**Finding a wanted minimum direct gap among crystals that contain tungsten**

Among 13 crystals that contain tungsten, we look for a minimum direct gap of 2.314 eV, with a tolerance of 0.050 eV. The minimum direct gap is calculated with HSE06 in VASP, one crystal after another. Structure relaxation had been done separately, with r2SCAN+D3(BJ). The known mean atomic mass of each candidate is given in the following table.

| candidate | structure | mean atomic mass (u) |
|---|---|---|
| WMoTeSe3 | C2/m | 107.38 |
| WMoSe3S | P2_1/m | 91.46 |
| W4Te3Se5 | P3m1 | 126.08 |
| WMo3Se4S4 | R3m | 76.32 |
| W2Mo2Se3S5 | P3m1 | 79.73 |
| WMo3Te2S6 | Imm2 | 76.60 |
| WO3 | Cmcm | 57.96 |
| WSeS | Pm | 98.29 |
| WSe3 | P-42_1m | 105.19 |
| WMoSeS3 | P3m1 | 75.82 |
| WMoTe2Se2 | P-6m2 | 115.49 |
| W3MoS8 | Imm2 | 75.33 |
| WSe3 | P4/ncc | 105.19 |

In earlier results for crystals that contain tungsten, a higher mean atomic mass usually came with a smaller minimum direct gap. The search makes use of this. The first candidate is WMo3Se4S4, and its minimum direct gap comes out as 2.017 eV. Since the value is too low, we move to WO3, which has a lower mean atomic mass (57.96 u). The result is 2.723 eV. A straight line through the last two points reaches the target at a mean atomic mass near 68.60 u. The best match left is W3MoS8, with a mean atomic mass of 75.33 u, which gives 2.080 eV. To sum up the search: to reach 2.314 eV, the wanted crystal would need a mean atomic mass somewhere between 57.96 u and 75.33 u. This follows from the rule we used and from the results we already have. Among the candidates not yet tried, none has a mean atomic mass in that range, so we end the search here. The best we reached was 2.080 eV, for W3MoS8.